We seek the biaxial strain in the (001) plane for which the calculated strain normal to the plane of Li4AlGa3O8 (P1) equals -1.1 % within 0.2 %. All runs use PBEsol in VASP. The admissible settings are -2.4, -1.2, +1.2 and +2.4 %, and no values between them are computed.

We begin at -1.2 %, which yields 1.1 %. The value so far is too high. Since a crystal that is stretched in a plane usually gets thinner across it, the next setting is +2.4 %, which gives -1.8 %. A linear estimate gives about +1.5 %. The next run uses the nearest available setting, +1.2 %, and yields -1.0 %. This is within the tolerance, so the search ends.